Calculations with r2SCAN in VASP are performed on one candidate at a time to find which of 10 crystals that contain calcium has a volume per atom of 24.711 Å³, within 0.600 Å³.

The table below lists the known mean atomic mass of each candidate.

```json
[
  {"candidate": "CaNi2O4", "structure": "I4_1/a", "mean atomic mass (u)": 31.6},
  {"candidate": "CaPdS2O", "structure": "Cmcm", "mean atomic mass (u)": 45.3},
  {"candidate": "Ca2As5P", "structure": "Cm", "mean atomic mass (u)": 60.7},
  {"candidate": "CaLiH3", "structure": "cubic perovskite", "mean atomic mass (u)": 10.0},
  {"candidate": "Ca10ZnCdO12", "structure": "C2/m", "mean atomic mass (u)": 32.1},
  {"candidate": "CaLiBr3", "structure": "cubic perovskite", "mean atomic mass (u)": 57.3},
  {"candidate": "K2CaC2O6", "structure": "R-3m", "mean atomic mass (u)": 21.7},
  {"candidate": "SrCaSn2O6", "structure": "Fm-3m", "mean atomic mass (u)": 46.1},
  {"candidate": "BaCaZrNbO6", "structure": "Amm2", "mean atomic mass (u)": 45.8},
  {"candidate": "CaGe2", "structure": "I4/mmm", "mean atomic mass (u)": 61.8}
]
```

In earlier results for crystals that contain calcium, crystals with a higher mean atomic mass were mostly found to have a larger volume per atom, and this was taken into account in choosing the next candidate.

1. The first crystal examined is K2CaC2O6, and its volume per atom is 13.729 Å³.
2. To raise the result, a crystal with a higher mean atomic mass is selected: CaPdS2O (45.3 u). Its calculation yields 17.532 Å³.
3. This result is too low, so a crystal with a higher mean atomic mass is taken next: Ca2As5P, with a mean atomic mass of 60.7 u. It gives 22.941 Å³.
4. The result lies below the target. Accordingly, CaGe2, whose mean atomic mass of 61.8 u is higher, is calculated next and gives 25.047 Å³.

This crystal meets the target within the tolerance and is thus the one being looked for.